We want to find the biaxial strain in the (001) plane at which GeC7 (P-43m) has a density of 4.44 g/cm³, to within 0.01 g/cm³, using PBE calculations in VASP 6.6.1. Calculations are available only at the following settings: -1, -0.5, 0, +0.5 and +1 %.

We begin at 0 % and obtain 4.51 g/cm³. The value so far is too high. Since stretching a crystal usually lowers its density, the next setting to try is +0.5 %, which gives 4.47 g/cm³. A linear estimate from the last two points puts the target near +0.87 %, so we run at +1 %, the closest setting, and obtain 4.44 g/cm³. That is close enough to the target of 4.44 g/cm³, and the search stops.